Calculations with PBE0@PBE in GPAW are used to find the biaxial strain in the (0001) plane at which W3MoS8 (P-6m2) attains a band gap of 1.99 eV, to within 0.01 eV. The geometries used here come from an earlier relaxation with PBE+D3(BJ). Runs can be carried out at -4.5, -3, -1.5 and 0 %, and at no other setting.

The search begins at 0 %, where the result is 1.96 eV. The value from the first run, made at the end of the available range, is too low. The search accordingly moves to the settings that remain on one side, beginning with -3 %, which gives 2.04 eV. Following a straight line through the two latest results leads to about -1.1 %. The nearest setting, -1.5 %, produces 1.99 eV. This value lies within the tolerance of the target, so the search stops here.